Calculations with PBEsol in GPAW 26.7.0 determine at which share of Mo replaced by W the formation energy of HfTa2Mo3C6 (Pm) reaches -0.336 eV/atom within 0.002 eV/atom. Computations were restricted to 0, 33.3, 66.7 and 100 %.

At 0 %, the first run yields -0.365 eV/atom. With the first run at an end of the range and its value too low, the remaining candidates all lie on one side. 33.3 % comes next and yields -0.354 eV/atom. From a straight line through the last two results, the target lies at about 88 %. We run at 100 %, the nearest setting available, and obtain -0.324 eV/atom. A linear estimate from the last two runs puts the target at about 73 %. The nearest setting available is 66.7 %, which gives -0.337 eV/atom. This is within tolerance of the target, and the search ends.